On the strain along [100] under uniaxial stress required for a given volume per atom of SnGeSiC (Pmn2_1)

For SnGeSiC (Pmn2_1), the strain along [100] under uniaxial stress is sought at which the volume per atom comes to 17.028 Å³, within 0.030 Å³. Each run is a calculation with SevenNet-l3i5 in SevenNet. The set of settings at which calculations were possible is limited to -3, -1.5, 0, +1.5 and +3 %.

At −1.5 %, the initial run yields 17.178 Å³.

The value obtained so far is too high. Since stretching a crystal usually gives it more volume, the next run uses −3 %, which gives 17.042 Å³.

This lies within the tolerance around the target of 17.028 Å³, and the search ends after two runs.